# Among crystals of space group R3m: a crystal with a target band gap

For 13 crystals of space group R3m, a band gap of 1.07 eV is sought, within 0.04 eV. One candidate at a time is calculated, using GLLB-SC in GPAW. Relaxation of the structures was done beforehand, with r2SCAN+D3(BJ).

The candidates are listed below, with their known mean atomic mass.

```
candidate       mean atomic mass (u)
ScSbTeSe2                       90.5
BiSbTeSe2                      123.3
InSbTe2Se                      114.2
GaSe                            74.3
InS                             73.4
Ga2SeS                          62.6
Sc4SbAs3Te4Se8                  83.4
HgPbTe2                        165.7
Sc4Sb3AsTe4Se8                  88.1
CdPbTe2                        143.7
InTe                           121.2
GaInSe2                         85.6
MoS2                            53.4
```

Earlier results are available for crystals of space group R3m. They show that those with a higher mean atomic mass mostly have a smaller band gap, and the candidates are chosen accordingly. For Ga2SeS, taken first, a band gap of 2.24 eV is found. This is too high. So a crystal with a higher mean atomic mass is taken next: CdPbTe2, with 143.7 u. It gives 1.10 eV. The crystal sought has therefore been found.